The aim is the biaxial strain in the (001) plane at which CoCu3 (Pmmm) has a volume per atom of 12.05 Å³, to within 0.02 Å³. Calculations use SevenNet-l3i5 in SevenNet 0.13.0. The available settings are 0, +1, +2 and +3 %. No other setting can be run.

First, 0 %: the run gives 11.60 Å³.

It is known that stretching a crystal usually gives it more volume. Because the current value is too low, the next run used +1 % and obtained 11.73 Å³.

Drawing a straight line through the last two results puts the target near +3.5 %. The run at +3 %, the nearest setting, gives 12.04 Å³.

That result is within the tolerance, and the search stops after three runs.